# GaAs (zinc blende): adjusting shear strain between [110] and [001] to reach a chosen band gap

Task for GaAs (zinc blende): tune the shear strain between [110] and [001] until the band gap hits 1.16 eV, within 0.01 eV. All runs use HSEsol in VASP. We take structures that were relaxed beforehand with PBEsol, not with the method of these calculations. The only settings we can calculate are 0, +0.75, +1.5 and +2.25 %.

First run at 0 %: 1.19 eV. The value from the first run, at an end of the range, is too high. The search therefore continues on the remaining side with +1.5 %, and the result is 1.13 eV. We fit a straight line to the last two runs, which hits the target near +0.75 %. The run at +0.75 %, closest to that, gives 1.16 eV. The result falls within the tolerance, and the search ends.